We search 10 crystals of three elements for one with a mean nearest-neighbour distance of 2.693 Å, give or take 0.030 Å, running r2SCAN in the unnamed plane-wave code for one candidate at a time.

The mean atomic mass is already known for every candidate:

| candidate | structure | mean atomic mass (u) |
|---|---|---|
| ScBiO4 | I-4 | 52.99 |
| V4N3O | Pm-3m | 32.72 |
| MgZn3F8 | Immm | 31.04 |
| Zn2CdTe3 | I-4m2 | 104.33 |
| Sc4AlRu3 | Im-3m | 63.75 |
| InCuTe2 | P-4m2 | 108.39 |
| LaHfN2 | R-3m | 86.35 |
| TaNbMo2 | P2/m | 116.44 |
| Zn2SnO4 | spinel | 44.78 |
| HfSi3O8 | P-4m2 | 32.56 |

The choice follows a trend from earlier results: in crystals of three elements, the mean atomic mass and mean nearest-neighbour distance mostly rise together, so a higher mean atomic mass points to a larger mean nearest-neighbour distance.

We start with Zn2SnO4 and get 2.010 Å. Since the value is too low, we try Zn2CdTe3, which has a higher mean atomic mass (104.33 u). Result: 2.687 Å. This crystal fits 2.693 Å, so the search closes after two runs.